## Looking through crystals of the Cu3Au type for a target minimum optical phonon frequency

Which of 8 crystals of the Cu3Au type has a minimum optical phonon frequency of 151 cm⁻¹, within 5 cm⁻¹? We calculate the minimum optical phonon frequency with AM05 in SIESTA 5.4.2, one candidate at a time. From earlier calculations, the candidates have the following values of mean nearest-neighbour distance.

| candidate | mean nearest-neighbour distance (Å) |
|---|---|
| LaPb3 | 3.4793 |
| ZnAl3 | 2.7910 |
| Ni3Ge | 2.4941 |
| NbCo3 | 2.5375 |
| CaPb3 | 3.4708 |
| NaCd3 | 3.1415 |
| NaSn3 | 3.3270 |
| Cu3Ag | 2.6183 |

For crystals of the Cu3Au type, a larger mean nearest-neighbour distance has mostly gone together with a lower minimum optical phonon frequency in earlier results, and this helps us decide which candidate to try.

For NbCo3, the first candidate, the calculated minimum optical phonon frequency is 197 cm⁻¹. The value lies above the target. We therefore choose a crystal with a larger mean nearest-neighbour distance, namely ZnAl3 (2.7910 Å), which gives 155 cm⁻¹. This result meets the tolerance, so this crystal is the one we wanted.